We search 14 crystals that contain indium for a maximum zone-centre phonon frequency without LO shift of 551 cm⁻¹, within 20 cm⁻¹, calculating one candidate at a time with SevenNet-0 in SevenNet. For each candidate, the bulk modulus from earlier calculations is given in the table.

\begin{tabular}{lrr}
\hline
candidate & structure & bulk modulus (GPa) \\
\hline
GaIn6P7 & R3m & 57.50 \\
ZnIn4CdO8 & F-43m & 130.55 \\
AlInO3 & cubic perovskite & 188.22 \\
In2CS & R3m & 73.66 \\
InBPN & P3m1 & 95.56 \\
In2Cd3SnO8 & Cm & 101.99 \\
GaInCu2O4 & P-3m1 & 138.01 \\
GaIn3Sb2P2 & R3m & 42.14 \\
Zn2InAgSe4 & I-42m & 48.03 \\
KInIr & half-Heusler & 41.95 \\
AlInO3 & R32 & 179.32 \\
InBP2 & P3m1 & 72.04 \\
In6AsP5 & R3 & 54.95 \\
MgZnIn4O8 & F-43m & 130.81 \\
\hline
\end{tabular}

Earlier results for crystals that contain indium show that those with a higher bulk modulus mostly have a higher maximum zone-centre phonon frequency without LO shift. This trend guides the choice of candidates.

We start with GaIn6P7, which gives 334 cm⁻¹.

This is too low, so a crystal with a higher bulk modulus is next: In2Cd3SnO8, with a bulk modulus of 101.99 GPa. It gives 626 cm⁻¹.

A straight line through the last two results puts the target at a bulk modulus of about 90.56 GPa. Of the remaining candidates, InBPN comes nearest (95.56 GPa) and gives 780 cm⁻¹.

The result for InBPN moved away from the target, against the rule of thumb, so the bulk modulus is not all that counts. The search continues. Being above the target, this calls for a lower bulk modulus. InBP2, at 72.04 GPa, gives 553 cm⁻¹.

This meets the target: InBP2, at 553 cm⁻¹.